Out of 12 crystals of space group F-43m, we look for a crystal whose density comes to 6.9 g/cm³, allowing 0.2 g/cm³. Its density is computed candidate by candidate with PBE in VASP.

The following table gives the known mean atomic mass of each candidate.

| candidate | mean atomic mass (u) |
|---|---|
| KNbZnWO6 | 47.7 |
| HfMoPbO6 | 64.2 |
| SiGe5N8 | 35.9 |
| MgZrTlAg | 106.9 |
| CaSeO4 | 30.5 |
| LiMgInNi | 51.2 |
| BaNaZrBiO6 | 55.7 |
| TiRh4W | 107.2 |
| BaNaSrLiH6 | 26.1 |
| SrCaTiNbO6 | 36.4 |
| CaLiAlAu | 67.7 |
| MnFe4CoO8 | 33.2 |

Earlier results for crystals of space group F-43m show that those with a higher mean atomic mass mostly have a higher density as well. This trend guides the choice of which candidate to try next.

For the first candidate, CaSeO4, the density is found to be 2.9 g/cm³. Since the value lies below the target, we turn to a crystal with a higher mean atomic mass, namely CaLiAlAu with 67.7 u, and obtain 5.9 g/cm³. The result falls short of the target. We therefore choose MgZrTlAg, with its higher mean atomic mass of 106.9 u, and the calculation gives 8.4 g/cm³. At this point the search comes to an end without finding the crystal it was after. Both the guiding rule and the earlier results indicate a mean atomic mass between 67.7 u and 106.9 u, but among the candidates not yet tried there is none whose mean atomic mass lies between these bounds. The closest of the computed values was that of CaLiAlAu, namely 5.9 g/cm³.